This search covers 13 crystals that contain sulfur. The target is a minimum direct gap of 2.70 eV, within 0.10 eV, and each candidate gets its own SCAN run in VASP. The relaxed structures come from PBEsol.

Known values of the mean atomic mass for the candidates:

| candidate | mean atomic mass (u) |
|---|---|
| LiZnPS4 (I-4) | 33 |
| BaNa4S2I2 (P4/mmm) | 61 |
| MgZnAl4S8 (F-43m) | 32 |
| Ba2TeS (R-3m) | 109 |
| Na2Zn2S3 (P2_1/c) | 39 |
| BaNa4S2Br2 (P4/mmm) | 50 |
| SnPbTeS (R3m) | 121 |
| MgAl2Se2S2 (I4_1md) | 43 |
| Pb2SeS (R-3m) | 131 |
| NaNbSO2 (P4/mmm) | 36 |
| Ag2S (Cmcm) | 83 |
| CdPbS2 (R-3m) | 96 |
| Cs2ZnS2O6 (R-3m) | 45 |

In crystals that contain sulfur, a smaller minimum direct gap mostly goes with a higher mean atomic mass, according to earlier results. This guides the search.

We start with Ag2S, which gives 1.38 eV.

Too low. Next is Cs2ZnS2O6, whose mean atomic mass is lower, at 45 u. The result is 4.92 eV.

A straight line through the last two results puts the target at a mean atomic mass of about 69 u. Of the remaining crystals, BaNa4S2I2 comes nearest (61 u). It gives 2.28 eV.

A line through the last two points suggests a mean atomic mass of roughly 58 u. Among those left, BaNa4S2Br2 is closest at 50 u and gives 2.70 eV.

This crystal fits, and the search is done after four runs.